**Setting the density of Zr3Cu4Ge2 (P-62m) through the strain along [1-100] under uniaxial stress**

We determine the strain along [1-100] under uniaxial stress for which the density of Zr3Cu4Ge2 (P-62m) comes to 7.90 g/cm³, within 0.01 g/cm³, by a sequence of calculations with PET-MAD-S 1.6 in UPET. At settings other than -1, 0, +1 and +2 %, no runs could be done.

The first run, at 0 %, gives 7.87 g/cm³.

It is known that stretching a crystal usually lowers its density. With the current value too low, the search therefore moves to -1 %, where the result is 7.91 g/cm³. The deviation from the target is now within the tolerance, and the search is concluded.